# Searching crystals that contain vanadium for one with the wanted density

I looked for one of 12 crystals that contain vanadium with a density of 5.649 g/cm³ within 0.200 g/cm³, calculating the candidates one by one with LDA in the unnamed plane-wave code. The table below lists each candidate together with its mean atomic mass, known beforehand.

```
candidate,structure,mean atomic mass (u)
ZrTi2VSi4,Pmmm,43.78
RbVFeO6,Imma,32.03
Nb2VWO8,P2/m,45.72
HfTiVN3,P3m1,53.22
VMoN2,P6_3/mmc,43.73
RbVMnO6,Imma,31.93
Li2VBiO6,P4/m,36.98
Ta2VWO8,P2/m,60.39
ErV2CoH6,Amm2,33.41
ScV2CoH6,Amm2,21.18
VSi2,P6_422,35.70
ScVO4,I4_1/a,26.65
```

Earlier results for crystals that contain vanadium show that those with a higher mean atomic mass mostly have a higher density, and I used that to guide the choice.

The first candidate was VMoN2, with a density of 8.076 g/cm³. Too high, so I moved to a crystal with a lower mean atomic mass, namely RbVMnO6 (31.93 u), which gave 4.286 g/cm³. Going by a straight line through the last two results, the target should lie at a mean atomic mass near 36.17 u. I chose VSi2 (35.70 u), the closest of those not yet tried, and got 4.867 g/cm³. With the result too low, I turned to Li2VBiO6, which has a higher mean atomic mass (36.98 u), and obtained 5.688 g/cm³. This crystal fits the target, so no further candidates needed checking.